**Picking out one of the crystals of space group P-4m2 with a given minimum direct gap**

Among 9 crystals of space group P-4m2, which one has a minimum direct gap of 2.38 eV, within 0.20 eV? We calculate the minimum direct gap one candidate at a time with r2SCAN in Quantum ESPRESSO. Before any of this, the structures had been relaxed with a different method, PBE. We already know the mean atomic mass of all the candidates:

```
candidate   mean atomic mass (u)
YNbO4                      40.97
HfTiO4                     48.39
ScNbO4                     33.64
Zr3HfO8                    48.35
Zr3HfS8                    59.05
Rb3K3Au2O2                 79.96
NbAlO4                     30.65
ZrHfO4                     55.62
Rb3K3Ag2O2                 62.14
```

Earlier results for crystals of space group P-4m2 show that a higher mean atomic mass mostly goes with a smaller minimum direct gap, and we use that to pick the next candidate. Our first pick is NbAlO4. It comes out at 2.59 eV. The value lies above the target. A crystal with a higher mean atomic mass should help, so YNbO4 (40.97 u) is next, giving 2.48 eV. That settles it: this crystal is the one we were looking for.